Which of these 11 crystals that contain bismuth reaches an elastic constant C13 of 24.49 GPa within 2.00 GPa? Running them in turn with PET-OMat-S in UPET. Known from earlier runs: the mean nearest-neighbour distance of each candidate. See the table.

| candidate | structure | mean nearest-neighbour distance (Å) |
|---|---|---|
| Ba2VBiO6 | P4/mmm | 2.1965 |
| Ga3InBBi5 | R3m | 2.7006 |
| Sc2BiP | R-3m | 2.7394 |
| LiBiS2 | R-3m | 2.7668 |
| CaLiBi | P4/nmm | 3.0366 |
| FeRhBiAs | P3m1 | 2.5715 |
| Bi2SeO2 | I4/mmm | 2.5363 |
| Li2NbBiO6 | R3 | 1.9910 |
| Cd2BiAsSe6 | P31m | 2.6717 |
| AlFe2BiO6 | R3 | 1.9991 |
| Sr2SnBiP2 | P4mm | 2.7080 |

For crystals that contain bismuth, a larger mean nearest-neighbour distance mostly goes with a lower elastic constant C13. That is from earlier results. We use it to pick the next candidate.

1. Started with FeRhBiAs. Got 63.24 GPa.
2. The value is too high. With a larger mean nearest-neighbour distance of 3.0366 Å, CaLiBi is next and gives 19.77 GPa.
3. This is below the target, so a crystal with a smaller mean nearest-neighbour distance is next: LiBiS2, with 2.7668 Å. It gives 23.65 GPa.

That matches the target of 24.49 GPa. This is the crystal we looked for.